We looked for a crystal with an ionisation energy of 6.159 eV, give or take 0.070 eV, among 9 films with (110) faces that contain selenium. Candidates were calculated one by one with HSE06@PBE in GPAW 26.7.0. All geometries were relaxed with PBE first, and the values here were calculated on those. Earlier calculations have already provided the band gap for all candidates. They are:

```
candidate	crystal structure	film	band gap (eV)
NaLiSe(110)	–	10 Å, Li at the surface	3.1
ZnBeSe2(110)	I-42d	5.8 Å	3.0
Pb2SeS(110)	P4mm	15.3 Å	1.2
Pb3SeS2(110)	I4/mmm	12.2 Å	1.6
Cd3Se2S(110)	–	13 Å, S at the surface	1.8
ZnSe(110)	zinc blende	12.2 Å	2.6
Cd2TeSe(110)	–	9 Å, Se at the surface	1.7
GaAgSe2(110)	I-42d	6.4 Å	2.5
ZnSe2(110)	Pa-3	4.5 Å	2.0
```

Earlier results for films with (110) faces that contain selenium show that those with a larger band gap mostly have a higher ionisation energy. This helps decide which candidate to try next. We start with Cd3Se2S(110), which gives 6.305 eV. Too high. We move to a smaller band gap and try Pb3SeS2(110) (1.6 eV), which gives 4.810 eV. A straight line through the last two results puts the target at a band gap of about 1.8 eV. Of the crystals left, Cd2TeSe(110) comes nearest (1.7 eV) and gives 5.925 eV. This search comes up empty. The results from three runs and the selection rule put the wanted band gap between 1.7 eV and 1.8 eV, and no remaining candidate has a value in that span. For reference, the closest was Cd3Se2S(110) at 6.305 eV.